**Finding the biaxial strain in the (110) plane that gives Li6MgF8 (Fm-3m) the wanted strain normal to the plane**

Here the target is a strain normal to the plane of -0.9 % for Li6MgF8 (Fm-3m), within 0.1 %, and the quantity we vary is the biaxial strain in the (110) plane. Calculations are done with PBEsol in Quantum ESPRESSO. Keep in mind that calculations are available only at -2, -1, +1 and +2 %, so the answer has to be one of these settings.

The first run, at -2 %, gives 1.1 %.

So far the result is too high. Recall that a crystal that is stretched in a plane usually gets thinner across it. Following that, we try +1 % next and obtain -0.5 %.

Fitting a straight line to the last two results suggests +1.8 %. Rounding to the nearest available setting, we run +2 % and get -0.9 %.

This meets the target of -0.9 % within the tolerance, so no further runs are needed.